This search looks for the biaxial strain in the (110) plane that brings the band gap of ZrHfTiSiO8 (I-4m2) to 3.687 eV. A deviation of up to 0.010 eV is accepted. All runs use PBE in CP2K 2026.2. Calculations could be carried out at -1, 0, +1 and +2 % and at no other settings.

A first calculation at 0 % returns 3.612 eV. The value is too low. A single run cannot show the trend, so we also run at +1 %. That gives 3.540 eV. The last two runs suggest, on a straight line, a setting of about -1.0 %. The closest available choice is -1 %, which gives 3.682 eV. The result is within the tolerance. No further runs are needed.

The table below lists all runs described above, in the order in which they were made.

```
strain (%)	band gap (eV)
0	3.612
1	3.540
-1	3.682
```